Searching crystals of space group R-3m that contain tellurium for a target elastic constant C13

Which of 13 crystals of space group R-3m that contain tellurium has an elastic constant C13 of 20.72 GPa, within 1.00 GPa? The elastic constant C13 is calculated with PET-OMAD-S in UPET for one candidate at a time.

For each candidate, the formation energy is known from earlier calculations and is given below.

| candidate | formation energy (eV/atom) |
|---|---|
| Zn2TeSe | -0.28 |
| In2TeC | 0.61 |
| KYTe2 | -1.40 |
| CdPbTe2 | -0.32 |
| ZnPbTe2 | -0.25 |
| Zn7Te6Se | -0.20 |
| CsYTe2 | -1.41 |
| Mg8TeSe4S3 | -1.25 |
| Ga2TeS | -0.28 |
| CsBiTe2 | -0.61 |
| LiBiTe2 | -0.52 |
| HgPbTe2 | -0.19 |
| Cd4TeS3 | -0.45 |

For crystals of space group R-3m that contain tellurium, earlier results indicate that the formation energy and the elastic constant C13 mostly rise together: a higher formation energy tends to accompany a higher elastic constant C13. The choice of candidates follows this.

Starting with Zn7Te6Se, the elastic constant C13 is found to be 50.89 GPa. To bring the value down, the next candidate is CsYTe2, with a lower formation energy of -1.41 eV/atom. Its result is 19.76 GPa. This crystal matches the target 20.72 GPa, so the search stops here after two runs.